### Tuning the mean nearest-neighbour distance of GeSn (I-4m2) by biaxial strain in the (110) plane

The target is a mean nearest-neighbour distance of 2.888 Å for GeSn (I-4m2), with a tolerance of 0.001 Å. The setting varied is biaxial strain in the (110) plane, and each point is calculated with PBE in VASP. Calculations are available only at -1, -0.5, 0, +0.5 and +1 %.

We start at 0 % and obtain 2.882 Å. The value so far is too low. Since stretching a crystal usually moves its atoms apart, the next run uses +1 %, which gives 2.889 Å. With the result this close to 2.888 Å, within the tolerance, no further runs are needed. The search took two runs. Exactly 2.888 Å would lie at about +0.857 %, interpolated between the runs.